## Finding the share of Tl replaced by K that gives LiTlIBr (R3m) a chosen lattice parameter c

The task is to find the share of Tl replaced by K at which the lattice parameter c of LiTlIBr (R3m) reaches 22.347 Å, within 0.040 Å. Calculations with PBEsol in VASP answer it. Only 0, 33.3, 66.7 and 100 % can be used. Other settings are not available for runs.

The first run is at 0 %. It gives 22.751 Å. No setting lies past the one used first. That first value was too high. The search can therefore move in one direction only. It moves to 66.7 %, which gives 22.427 Å. The value moved toward the target but stopped short. So the next run goes further, to 100 %. The result is 22.230 Å. The search ends without a match. The results for 66.7 % and 100 % bracket 22.347 Å. No setting lies between them. Neither is close enough. The best is 66.7 %, which gives 22.427 Å. A line through both results crosses the target near 80 %.